Tuning the density of Ge2Pb3Se5 (R-3m) by pressure

Calculations with PBE in CP2K determine the pressure at which the density of Ge2Pb3Se5 (R-3m) comes to 7.33 g/cm³, within 0.01 g/cm³. The available settings are limited to 0, 0.5, 1, 1.5 and 2 GPa.

Starting at 0 GPa gives a value of 7.14 g/cm³. It is known that pressure raises the density. The value so far being too low, 1 GPa was chosen next and gave 7.27 g/cm³. A straight line through the last two runs reaches the target at about 1.46 GPa. The nearest available setting, 1.5 GPa, gives 7.34 g/cm³. The value is close enough to the target, so no further run is needed. The search took three runs.